### Finding the biaxial strain in its plane that gives TiMo3Se2S6 (single layer) a chosen mean nearest-neighbour distance

For TiMo3Se2S6 (single layer), which biaxial strain in its plane gives a mean nearest-neighbour distance of 2.447 Å? Within 0.001 Å is close enough. Calculations with PBE in GPAW 26.7.0 will tell. We can only run the calculations at 0, +1, +2 and +3 %.

A first calculation at 0 % gives 2.434 Å. So far the value is too low. Since stretching a crystal usually moves its atoms apart, the search moves to +1 %. The result is 2.441 Å. Fit a straight line to the last two points. It meets the target at about +1.9 %. So the next run is at +2 %, the nearest setting, and gives 2.447 Å. The result falls within the tolerance. No further runs are needed.